# Searching crystals of space group P-6m2 that contain nitrogen for a target shear modulus

Using SevenNet-l3i5 in SevenNet, we work through 12 crystals of space group P-6m2 that contain nitrogen, one at a time, in search of a shear modulus of 20.6 GPa within 4.0 GPa. Previous calculations already determine the formation energy for every candidate, which the table summarises.

| candidate | formation energy (eV/atom) |
|---|---|
| Sc2ZnGeN4 | -0.68 |
| Ta2MoN3 | -0.85 |
| Sc2CuSiN4 | -0.76 |
| CdAgN | 0.55 |
| W2MoN3 | -0.19 |
| HfMo2N3 | -0.73 |
| ScZr4AlN2 | -1.03 |
| HfTiN2 | -1.69 |
| NbMoN2 | -0.59 |
| Hf2Ta3NbN6 | -1.34 |
| TiNb2CN2 | -0.86 |
| Nb2WCN2 | -0.44 |

For crystals of space group P-6m2 that contain nitrogen, earlier results link a higher formation energy to a mostly lower shear modulus, and the search relies on this link. Our first calculation, for W2MoN3, gives a shear modulus of 98.7 GPa. The result is too high. A higher formation energy points to CdAgN, with 0.55 eV/atom, and the calculation gives 19.4 GPa. This crystal meets the target of 20.6 GPa, and the search stops.